**Looking for the biaxial strain in the (110) plane that gives Pb2SeS (P4/mmm) the wanted volume per atom**

This search looks for the biaxial strain in the (110) plane that brings the volume per atom of Pb2SeS (P4/mmm) to 25.90 Å³ (tolerance 0.10 Å³). Calculations use LDA in SIESTA 5.4.2. The available settings are limited to -2.4, -1.2, 0, +1.2 and +2.4 %, and the answer must be sought among these.

The first run, at 0 %, gives 26.70 Å³. The value so far is too high. Since stretching a crystal usually gives it more volume, the next run uses −1.2 %, which gives 26.12 Å³.

Still not there, though the direction is right. At −2.4 % we get 25.55 Å³. No setting hits the target. −2.4 % and −1.2 % are neighbours and their results bracket 25.90 Å³, yet both miss the tolerance. Best of the two is −1.2 % with 26.12 Å³. Interpolating linearly, the target would be reached at about −1.7 %.